The volume per atom of NiRuSi4 (R-3m) is to be brought to 14.1 Å³, within 0.1 Å³, by choosing the pressure. PBE calculations in CP2K are used. Runs can be made at 0, 3, 6 and 12 GPa only.

At 12 GPa, the first result is 13.4 Å³. So far the value was too low. The search moved to 3 GPa because pressure lowers the volume per atom. This run gave 14.1 Å³. This is close enough to the target. The search took two runs in all.